This section searches 15 crystals that contain magnesium for one with an elastic constant C11 of 68.7 GPa, within 10.0 GPa, calculating one candidate at a time with PBEsol in VASP.

For each candidate, earlier calculations provide the mean nearest-neighbour distance:

| candidate | structure | mean nearest-neighbour distance (Å) |
|---|---|---|
| Mg3ScB8 | P6/mmm | 2.0010 |
| BaMg2P2 | P-3m1 | 2.7454 |
| MgHgS2 | P3m1 | 2.4790 |
| SrMg2N2 | P4mm | 2.1507 |
| Mg5Zn2O7 | R-3m | 2.1060 |
| MgZnCd2O4 | P-4m2 | 2.0369 |
| MgZn3Se4 | P-4m2 | 2.4617 |
| MgCdS2 | P3m1 | 2.4698 |
| Ba2MgSO6 | Fm-3m | 1.9691 |
| MgPbTeSe | R3m | 2.9091 |
| Mg4SiSnO8 | P3m1 | 1.8632 |
| LaMg2Ag | Heusler | 3.1010 |
| MgInGe | half-Heusler | 2.8535 |
| Li2MgC2O6 | R-3 | 1.4878 |
| MgPb2Se3 | P-3m1 | 2.9071 |

Since earlier results for crystals that contain magnesium show a lower elastic constant C11 mostly where the mean nearest-neighbour distance is larger, the candidates are chosen with this in mind.

For MgZn3Se4, the first candidate, the result is 101.0 GPa.

The next candidate, MgHgS2, has a larger mean nearest-neighbour distance (2.4790 Å), as the last result was too high. It gives 82.8 GPa.

Too high. Moving to a larger mean nearest-neighbour distance, the next choice is BaMg2P2 (2.7454 Å), which yields 103.2 GPa.

The result for BaMg2P2 moved away from the target, against the rule of thumb, so the mean nearest-neighbour distance is not all that counts. The search continues. With the value above the target, MgPb2Se3 is tried next for its larger mean nearest-neighbour distance of 2.9071 Å. The result is 89.2 GPa.

Since the result is too high, the next candidate has a larger mean nearest-neighbour distance. MgPbTeSe, with 2.9091 Å, gives 83.9 GPa.

For LaMg2Ag, chosen for its larger mean nearest-neighbour distance of 3.1010 Å after a result that was too high, the calculation gives 70.4 GPa.

Since the result falls within the tolerance of the target, this crystal is the answer and the search ends.